# The biaxial strain in the (11-20) plane at which Ag2Au3Pd4Sn3 (P-3m1) reaches a target volume per atom

We look for the biaxial strain in the (11-20) plane at which the volume per atom of Ag2Au3Pd4Sn3 (P-3m1) reaches 17.93 Å³ within 0.03 Å³, and answer this with r2SCAN calculations in VASP 6.6.1. Only the settings -2.4, -1.2, 0, +1.2 and +2.4 % are open to calculation.

The search begins at 0 %, where the result is 17.66 Å³. So far the result is too low, and stretching a crystal usually gives it more volume. The search therefore continues with +1.2 % and obtains 17.83 Å³. The last two runs, joined by a straight line, point to about +1.9 %. At +2.4 %, the nearest available setting, the result is 18.00 Å³. The search ends without a match. Between +1.2 % and +2.4 % the results pass 17.93 Å³, but neither is close enough. The best of them is +2.4 %, which gives 18.00 Å³. Interpolating linearly between the two results gives roughly +1.9 % for the target.